# Search over biaxial strain in the (010) plane for a chosen mean nearest-neighbour distance of WMo3Te8 (Imm2)

For WMo3Te8 (Imm2), the biaxial strain in the (010) plane that gives a mean nearest-neighbour distance of 2.7277 Å, within 0.0007 Å, is sought with rev-vdW-DF2 calculations in VASP 6.6.1. The search is limited to runs at -0.75, 0, +0.75 and +1.5 %.

The search starts at 0 % and gets 2.7320 Å.

So far the result is too high, and stretching a crystal usually moves its atoms apart. The search therefore moves to -0.75 %: 2.7273 Å. This is within tolerance of the target, 2.7277 Å, and the search ends after two runs.